## The strain along [0001] under uniaxial stress at which Y3Pd4 (R-3) reaches a target density

We ask at which strain along [0001] under uniaxial stress the density of Y3Pd4 (R-3) reaches 8.208 g/cm³, within 0.005 g/cm³. We answer this with PBEsol calculations in VASP. Calculations are available only at 0, +1.5, +3 and +4.5 %.

At 0 %, the first calculation yields 8.241 g/cm³. The current result is too high. It is known that stretching a crystal usually lowers its density. This points to +3 %, which yields 8.169 g/cm³. The last two runs define a straight line. This line meets the target at about +1.4 %. We use +1.5 %, the nearest available setting, and obtain 8.206 g/cm³. With this result inside the tolerance, the search stops.